With PBEsol in Quantum ESPRESSO 7.5, the band gap of 10 crystals of space group Fdd2 is calculated in turn to find one within 0.090 eV of 2.771 eV.

Earlier calculations supply the following values of formation energy:

```
candidate  formation energy (eV/atom)
Au2Se3                           0.01
V2Te2O9                         -1.72
NaLiH4N2                        -0.48
VSiGe                           -0.36
NaBiS2                          -0.76
TiAl3WSn                         0.04
Sr3As2                          -1.03
VGeSn                           -0.02
TiSiGe                          -0.58
Ta2Te2O9                        -1.96
```

Among crystals of space group Fdd2, a higher formation energy mostly goes with lower values of band gap, according to earlier results. The search uses this. The first result, for Sr3As2, is 0.734 eV. The value is too low, so Ta2Te2O9 is tried next for its lower formation energy of -1.96 eV/atom. It gives 2.760 eV. That meets the target of 2.771 eV, and the search stops after two runs.